We want the change in volume per atom of AlRh (CsCl type) at −2.2 %, within 0.2 %, and need the pressure that gets us there. Method: r2SCAN, program: GPAW 26.7.0. The available settings are limited to 2.5, 5, 7.5 and 10 GPa, and the answer must be sought among these.

Starting point 10 GPa, result −4.2 %. First run was at the edge of the available settings, and the value fell short. That leaves only settings on one side to try. Running 5 GPa next: −2.2 %. This falls within the tolerance of the target, and the search ends after two runs.